# Search among crystals that contain tungsten for a given density

Sought: which of 9 crystals that contain tungsten has a density of 7.585 g/cm³, within 0.400 g/cm³. The density is calculated with LDA in VASP 6.6.1, one candidate at a time. The mean atomic mass of each candidate is already known and is listed below.

```
candidate          mean atomic mass (u)
TiNiWMo (F-43m)                      97
Ta3Al5W2 (P4/mmm)                   105
Pt3Ru3W2 (P-6m2)                    157
Au4WO4 (I4/mmm)                     115
CrWSi4 (Cmmm)                        58
InWO4 (Cmmm)                         60
Ni8W (I4/mmm)                        73
TaW14Mo (I-42m)                     178
WSe2 (Pmn2_1)                       114
```

Earlier results for crystals that contain tungsten show that those with a higher mean atomic mass mostly have a higher density. This was used to guide the choice.

A first calculation, for Ta3Al5W2, gives 11.152 g/cm³.

The result is too high, so a crystal with a lower mean atomic mass is taken next: Ni8W, with 73 u. It gives 11.423 g/cm³.

For Ni8W, the result went the wrong way, contrary to expectation from the mean atomic mass. Other factors evidently play a part. The search is continued. Since the last value exceeds the target, a candidate with a lower mean atomic mass is chosen. CrWSi4 (58 u) gives 7.732 g/cm³.

With this, a crystal matching the target of 7.585 g/cm³ is identified. The search ends here.